The task is to find which of 11 crystals that contain oxygen has a minimum direct gap of 2.26 eV, within 0.20 eV. The minimum direct gap is calculated for one candidate at a time, with r2SCAN+D4 in VASP. The crystal structures had been relaxed beforehand with a different method, PBE. The table below gives the mean atomic mass of each candidate, which is already known.

```
candidate          mean atomic mass (u)
KLi2AuO2 (Imm2)                    47.0
ZnHgC2O6 (R-3)                     38.6
Lu2GaInO6 (P-6m2)                  63.0
SiO2 (P6_222)                      20.0
GaInBi2O6 (P-6m2)                  69.8
Na2Li2Se3O (P3m1)                  39.1
Ga2CdO4 (spinel)                   45.1
CO2 (P4_12_12)                     14.7
Bi2SeO2 (I4/mmm)                  105.8
LaCuSO (P4/nmm)                    62.6
SiSbAsO7 (P6_3)                    33.7
```

Within crystals that contain oxygen, those with a higher mean atomic mass have in earlier results mostly shown a smaller minimum direct gap, so the mean atomic mass serves as a guide when choosing among the candidates.

The first candidate is ZnHgC2O6, whose minimum direct gap comes out at 2.78 eV. The value is too high. A higher mean atomic mass should help, so we take Ga2CdO4, whose mean atomic mass is 45.1 u, and obtain 2.20 eV. We have therefore found the crystal in question and can stop here.